We search 12 films that contain gallium for an ionisation energy of 5.8 eV, allowing 0.1 eV. One candidate at a time is calculated with PBEsol+D3 in GPAW. All calculations start from structures that had been relaxed with r2SCAN.

Earlier calculations give the band gap of each candidate:

```
candidate        crystal structure   film  band gap (eV)
Ga5As3P2(100)                 Imm2  5.9 Å            0.3
GaInS3(11-20)                  R3c  6.4 Å            1.1
Al2GaAs3(11-20)               P3m1  8.0 Å            1.1
AlGa4As4P(100)                Imm2  6.0 Å            0.3
Al2GaN3(11-20)               P-3m1  5.8 Å            0.3
GaInP2(11-20)                 P3m1  6.0 Å            1.1
GaAgO2(11-20)                 R-3m  9.0 Å            0.7
Ga2O3(0001)                   R-3c  9.0 Å            2.9
GaAgSe2(110)                 I-42d  8.4 Å            1.4
AlGa4Sb5(100)                 Imm2  4.3 Å            1.0
GaAlN2(010)                     Cm  7.9 Å            2.2
Ga2InSbAs2(100)               Imm2  6.3 Å            0.2
```

Earlier results for films that contain gallium show that those with a larger band gap mostly have a higher ionisation energy. This guides the choice of the next candidate. The first candidate is AlGa4As4P(100), with an ionisation energy of 5.2 eV. This is too low, so the next candidate has a larger band gap: Al2GaAs3(11-20), at 1.1 eV. It gives 5.2 eV. Below the target: the next choice is GaAlN2(010), with a larger band gap of 2.2 eV, giving 5.7 eV. Its value matches the target of 5.8 eV within the tolerance, so this is the crystal we were looking for.